### Tuning the band gap of C (diamond) by biaxial strain in the (001) plane

We ask at which biaxial strain in the (001) plane the band gap of C (diamond) reaches 3.977 eV, within 0.009 eV. PBEsol+D3 calculations in GPAW answer this. Structural relaxation was done separately, with PBE. Calculations are available only at -1.5, -1, -0.5 and 0 %.

We start at 0 %. This gives 4.095 eV.

The search began at an end of the available settings. That result exceeds the target. The next candidate is -0.5 %, on the only side left. It yields 4.037 eV.

A straight line through the last two runs reaches the target at about -1.02 %. The nearest available setting is -1 %. It gives 3.976 eV.

The tolerance is met, and the search ends here.

A full list of the runs, in order, is given below.

| strain (%) | band gap (eV) |
|---|---|
| 0 | 4.095 |
| -0.5 | 4.037 |
| -1 | 3.976 |